**Target density of B2O3 (R-3c): scan over biaxial strain in the (0001) plane**

This search looked for the biaxial strain in the (0001) plane at which B2O3 (R-3c) had a density of 2.22 g/cm³, within 0.01 g/cm³. All runs used rev-vdW-DF2 in VASP. The available settings were 0, +1, +2 and +3 %, and no runs were made at other values.

The first run, at +1 %, gave 2.27 g/cm³. Because stretching a crystal usually lowers its density, a value that was too high pointed towards +2 %. The run at +2 % gave 2.22 g/cm³. This met the requirement, and no further runs were made.